Which of 9 crystals that contain nitrogen has a density of 4.238 g/cm³, within 0.090 g/cm³? Candidates are calculated one after another with PET-OMat-S in UPET 0.3.1.

Known values of mean atomic mass for all candidates are listed below.

\begin{tabular}{lr}
\hline
candidate & mean atomic mass (u) \\
\hline
Y3In2N5 (R-3m) & 56.6 \\
Sc2AlIn3N6 (P2/m) & 45.4 \\
Zr5SnN6 (C2/m) & 54.9 \\
TaW2N3 (P-6m2) & 98.4 \\
ZrNbN2 (Imma) & 53.0 \\
ZrSi4GeN8 (I-4) & 27.7 \\
Zr2TiTaN4 (P4/mmm) & 58.4 \\
Cr2CN (P-6m2) & 32.5 \\
Ti2NbN3 (P-3m1) & 38.4 \\
\hline
\end{tabular}

Among crystals that contain nitrogen, a higher mean atomic mass has mostly gone with a higher density in earlier results, and the search uses this to choose. For TaW2N3, the first candidate, the calculation gives 15.446 g/cm³. Since the result exceeds the target, ZrSi4GeN8 follows, its mean atomic mass being lower at 27.7 u. The result is 4.176 g/cm³. With this result, the crystal sought has been found, and the search stops after two runs.